# Selecting from crystals of space group C222 a crystal of given formation energy

The task is to find one of 11 crystals of space group C222 whose formation energy is -2.680 eV/atom, within 0.100 eV/atom. The formation energy is obtained from calculations with PBEsol in GPAW, made for a single candidate at a time. The mean atomic mass is already known for every candidate and is listed in the table below.

```
candidate   mean atomic mass (u)
GeC2O6                     21.41
V3Si4As2                   46.11
Zr2HfTiO8                  44.73
Mn2TeSe                    79.11
NbV2Si6                    40.37
TiSi2O6                    22.23
ZrSi2O6                    27.04
HfSi2O6                    36.74
ZrNi3Si8                   41.00
Ga4CdNiBi4                128.59
Zr2HfGeS8                  57.50
```

The candidates are chosen with a rule drawn from earlier results for crystals of space group C222, in which those with a higher mean atomic mass have mostly shown a higher formation energy.

The search starts with HfSi2O6, and the result is -2.898 eV/atom.

This is too low, so a crystal with a higher mean atomic mass comes next: ZrNi3Si8, whose mean atomic mass is 41.00 u. It gives -0.168 eV/atom.

This is too high, so a crystal with a lower mean atomic mass comes next: NbV2Si6, whose mean atomic mass is 40.37 u. It gives -0.585 eV/atom.

The search ends after three runs without a crystal that meets the requirement. Both the values obtained and the guiding rule indicate that a mean atomic mass between 36.74 u and 40.37 u would be needed, yet no untried candidate has a mean atomic mass in that range. Of the crystals examined, HfSi2O6 came nearest, with -2.898 eV/atom.